Among 12 crystals that contain indium, one with a minimum direct gap of 1.54 eV within 0.20 eV is the goal. We compute the minimum direct gap candidate by candidate with HSE06 in VASP 6.6.1. The following table reports the mean nearest-neighbour distance of each candidate as known from earlier calculations.

```
candidate            mean nearest-neighbour distance (Å)
Na2InH4O4F (P4/nmm)                                1.360
InSbF6 (R-3)                                       2.036
InAsF6 (R-3)                                       1.905
NaInCd2Se4 (I-42m)                                 2.642
InCd2AuSe4 (I-42m)                                 2.622
AlInP2 (I-42d)                                     2.416
In3Os (P4_2/mnm)                                   2.670
Al2InSb3 (I-4m2)                                   2.703
Li2ScInS4 (P222_1)                                 2.450
YAlIn2N4 (Cmmm)                                    2.198
In2Ag2TeSe3 (C2)                                   2.649
Mg2InCuS4 (I-42m)                                  2.400
```

For crystals that contain indium, earlier results link a larger mean nearest-neighbour distance to a smaller minimum direct gap in most cases, and the search relies on this link.

A calculation for InAsF6, the first candidate, yields 5.18 eV. Since the value is too high, the search moves to Al2InSb3, whose mean nearest-neighbour distance is larger at 2.703 Å. Its result is 1.49 eV. This meets the target of 1.54 eV, so this crystal is the one sought.